## Searching crystals of space group I-4 for a wanted Debye temperature

Goal: among 9 crystals of space group I-4, one with a Debye temperature of 305.12 K, within 7.00 K. I run PBEsol in VASP on the candidates one after the other. Earlier calculations give the following mean nearest-neighbour distances for the candidates:

\begin{tabular}{lr}
\hline
candidate & mean nearest-neighbour distance (Å) \\
\hline
Al2CuAgS4 & 2.295 \\
Al2CuAgSe4 & 2.429 \\
Al2CuAgTe4 & 2.604 \\
AlCdAgHgTe4 & 2.696 \\
LuYV2O8 & 1.825 \\
GaAuHg2Te4 & 2.702 \\
MgHgGe2As4 & 2.490 \\
CaMo2PbO8 & 1.902 \\
ZnAl2Te4 & 2.638 \\
\hline
\end{tabular}

For crystals of space group I-4, earlier results suggest that when the mean nearest-neighbour distance is larger, the Debye temperature is mostly lower. That guides my next pick.

I started with GaAuHg2Te4 and got 154.26 K.

That is too low, so next is a crystal with a smaller mean nearest-neighbour distance: Al2CuAgS4, at 2.295 Å. It gives 336.93 K.

A straight line through the last two results puts the target at a mean nearest-neighbour distance of about 2.366 Å. Among those left, Al2CuAgSe4 comes nearest (2.429 Å), and it gives 255.69 K.

The search turns up nothing further. What I have so far, together with the rule behind the search, places the wanted mean nearest-neighbour distance between 2.295 Å and 2.429 Å. I have no untried candidate in that range. My closest result remains 336.93 K, for Al2CuAgS4.